Mean nearest-neighbour distance of Ba4Br6O (P6_3mc) as a function of strain along [0001] under uniaxial stress

The aim here is to find the strain along [0001] under uniaxial stress at which Ba4Br6O (P6_3mc) has a mean nearest-neighbour distance of 2.9908 Å, give or take 0.0006 Å. Each run uses PBE in VASP 6.6.1. For this, the options are -2.25, -1.5, -0.75 and 0 %, with nothing outside that list.

First up is 0 %, giving 2.9949 Å.

So far the result is too high, and stretching a crystal usually moves its atoms apart. That points to −1.5 %, and the run there gives 2.9867 Å.

Using a straight line through the two latest runs, the estimate is about −0.75 %. The nearest setting available is −0.75 %. Result: 2.9907 Å.

That is within tolerance of the target, so the search stops here after three runs.

All of the runs above appear in the following table, in order of execution.

| strain (%) | mean nearest-neighbour distance (Å) |
|---|---|
| 0 | 2.9949 |
| −1.5 | 2.9867 |
| −0.75 | 2.9907 |